# Finding the biaxial strain in the (0001) plane that sets the band gap of SiC (R3m)

This search looks for the biaxial strain in the (0001) plane at which the band gap of SiC (R3m) comes to 2.368 eV, within 0.010 eV. Each run uses r2SCAN in VASP. Only the values 0, +1, +2 and +3 % can be sampled in the calculations.

The first run, at 0 %, gives 2.398 eV. Run one used the outermost setting, and the value came out too high. The remaining settings are all on one side. The search moved to +2 %. This run gave 2.285 eV.

From a straight line through the last two points, the target lies at about +0.5 %. The run at +1 % gives 2.366 eV. This value is close enough to the target. The search is complete after three runs.